This protocol describes a search through 11 films that contain gallium for a band gap of 1.626 eV, within 0.070 eV. The candidates are calculated one by one with GPAW 26.7.0 at the LDA level. Previous calculations provide the mean nearest-neighbour distance of all candidates, and we summarise them in the table that follows.

```
candidate,crystal structure,film,mean nearest-neighbour distance (Å)
Ga3Ru(100),P4_2/mnm,9.6 Å,2.436
Ga2O3(0001),R-3c,9.0 Å,1.893
GaInSb2(11-20),P3m1,6.6 Å,2.653
GaAuTe2(11-20),P3m1,8.8 Å,2.611
GaP(11-20),wurtzite,7.7 Å,2.318
GaTlSe2(100),I4/mcm,7.8 Å,2.602
GaCu2BSe4(100),I-4,5.3 Å,2.124
LiMg2Ga(110),Heusler,4.6 Å,2.795
Ga2InAs3(010),Imm2,18.3 Å,2.456
YTi2Ga4(101),I4/mmm,4.2 Å,2.593
GaAlAs2(11-20),R3m,4.0 Å,2.380
```

To guide the choice, we rely on a trend seen in earlier results for films that contain gallium: where the mean nearest-neighbour distance is larger, the band gap is mostly smaller.

The first candidate is GaTlSe2(100). Its band gap comes out as 0.732 eV. We are below the target and go to a smaller mean nearest-neighbour distance: the calculation for GaP(11-20), with a mean nearest-neighbour distance of 2.318 Å, yields 1.637 eV. Hence this crystal is the one we set out to find, and the search ends.